# Screening of crystals of space group Fmmm for a target Debye temperature

To identify a crystal with a Debye temperature of 361.90 K (tolerance 9.00 K) among 12 crystals of space group Fmmm, PBEsol calculations were run in the unnamed code for one candidate at a time.

The mean atomic mass was already known for every candidate and is listed below.

```
candidate	mean atomic mass (u)
HfMoSi	100.8
TaNbSi	100.6
Ca2LiMg2B3N6	18.0
TaW2Si6	79.7
Nb2F	68.3
ZrMoSi	71.8
HfTaSi	129.2
TiMoSi	57.3
Nb3W2	129.3
VW2Si6	65.2
Cr2Pd3Pt3	126.1
NbMoSi	72.3
```

Candidates were selected using the trend found earlier for crystals of space group Fmmm: a higher mean atomic mass mostly came with a lower Debye temperature.

A first calculation for TaNbSi yielded a Debye temperature of 430.36 K. The result was too high, so a crystal with a higher mean atomic mass was chosen next: Cr2Pd3Pt3, with a mean atomic mass of 126.1 u. It gave 363.62 K. This crystal met the requirement, and the search ended after two runs.